At which pressure does the minimum optical phonon frequency of TaNbW2 (F-43m) come to 163 cm⁻¹, within 1 cm⁻¹? Calculations with PBEsol in VASP answer this. At present, the runs are limited to 0, 3, 6 and 12 GPa.

A first calculation at 3 GPa yields 168 cm⁻¹. Too high so far. A single point cannot tell which way the value moves, so another run is made at 12 GPa, giving 177 cm⁻¹. By a linear estimate from the last two runs, the target lies at about -2.0 GPa. Running at 0 GPa, the nearest available setting, gives 163 cm⁻¹. Since this lies within the tolerance of the target, no further runs are needed.